The question considered here is the biaxial strain in the (010) plane at which Ni3PtSi4 (Pm) attains a volume per atom of 12.87 Å³, with a tolerance of 0.01 Å³. Calculations with MACE-MPA-0, carried out in MACE, are used to answer it. Calculations are available only at -1.2, 0, +1.2 and +2.4 %.

The first run, at +1.2 %, gives 13.01 Å³. Because stretching a crystal usually gives it more volume, a value that is too high points to 0 % as the next setting. This run gives 12.94 Å³. A straight line through the last two runs reaches the target at about −1.2 %. The nearest available setting lies at −1.2 %, where the result is 12.87 Å³. With this result inside the tolerance, the search is complete after three runs.